# Identifying a crystal with a specified band gap among crystals of space group C2/c that contain selenium

A search was undertaken among 9 crystals of space group C2/c that contain selenium for a band gap of 1.924 eV, within 0.100 eV. Candidates are treated individually, with PBEsol in VASP.

The search can draw on the mean atomic mass, which is known for each candidate and listed below.

\begin{tabular}{lr}
\hline
candidate & mean atomic mass (u) \\
\hline
KVSe2 & 62.0 \\
Na3BSe3 & 45.2 \\
SnSeO4 & 43.6 \\
PbSeO4 & 58.4 \\
SrSe2C2N2 & 42.5 \\
KAlSe2 & 56.0 \\
GdNbSe4 & 94.3 \\
Pb2TeSe5 & 117.1 \\
CdSe2O5 & 43.8 \\
\hline
\end{tabular}

Earlier results for crystals of space group C2/c that contain selenium show that those with a higher mean atomic mass mostly have a smaller band gap, and this guides the choice of candidates.

The first candidate is KVSe2, whose band gap comes out as 0.000 eV.

The last result is too low, so a crystal with a lower mean atomic mass was taken next: SrSe2C2N2, with a mean atomic mass of 42.5 u. It gave 3.194 eV.

From a linear estimate through the last two points, a mean atomic mass of about 50.3 u is expected to meet the target. Na3BSe3, with 45.2 u, lies closest, and it gave 1.969 eV.

As this agrees with the target of 1.924 eV, the crystal in question is the one sought, found after three runs.